Question: which share of Sn replaced by Ge gives AuPtSn8 (C222) a lattice parameter b of 11.24 Å, within 0.06 Å? It is answered by runs with PBEsol in VASP. The setting must be one of 0, 25, 62.5, 87.5 and 100 %, as no other runs are possible.

To begin, 0 % is tried, giving 11.58 Å.

Result of the first run: too high, at an extreme setting. That leaves the settings on one side only. Next: 25 %, which gives 11.25 Å.

The search therefore ends here, after two runs, with a result close enough to 11.24 Å.